Searching crystals of space group R3m for a target transverse speed of sound

The search covers 13 crystals of space group R3m and seeks a transverse speed of sound of 3.703 km/s, within 0.100 km/s. The transverse speed of sound of each candidate is calculated separately with PBEsol in Quantum ESPRESSO.

Each candidate's mean atomic mass is known in advance and appears in the following table.

```
candidate  mean atomic mass (u)
Si3Sn                        51
BaTiO3                       47
K2IBrO6                      38
Cd4Te2SeS                   102
AlBAsN                       32
Cd2TeSe                     108
LiHO                          8
AlInP2                       51
Ba2HF3                       55
AlBN2                        16
B2SbAs                       55
InSiP                        58
CdGeN2                       53
```

For crystals of space group R3m, earlier results indicate that the mean atomic mass and the transverse speed of sound mostly move in opposite directions: a higher mean atomic mass tends to accompany a smaller value of transverse speed of sound. The choice of candidates follows this.

For Cd2TeSe, the first candidate, the calculation gives 1.587 km/s. Too low a value calls for a lower mean atomic mass, so InSiP (58 u) follows. It gives 3.088 km/s. A linear estimate from the last two results puts the target near a mean atomic mass of 38 u. The nearest remaining candidate is K2IBrO6 (38 u), which yields 2.016 km/s. The result for K2IBrO6 moved away from the target, against the rule of thumb, so the mean atomic mass does not account for everything. The search continues. Because the result is too low, LiHO is calculated next. Its mean atomic mass of 8 u is lower, and it yields 3.751 km/s. This crystal fulfils the condition, which concludes the search.